The aim was to find the isotropic strain that brings the pressure of GeSe (P6_3mc) to 9.3 GPa, within a tolerance of 0.7 GPa, on the basis of PBEsol calculations carried out in the unnamed plane-wave code. Runs can be carried out only at -5.48, +0.38, +2.18, +2.66, +3.5, +3.72 and +5.03 %, with no intermediate settings.

We began at +2.18 %, which yields -2.2 GPa. With the current value too low, the choice of the next setting follows from the fact that compressing the lattice raises the pressure. Accordingly, +0.38 % is calculated next and yields -0.4 GPa. This moves toward the target without reaching it, and the next run, further on at -5.48 %, yields 9.8 GPa. The value is within the tolerance, which ends the search.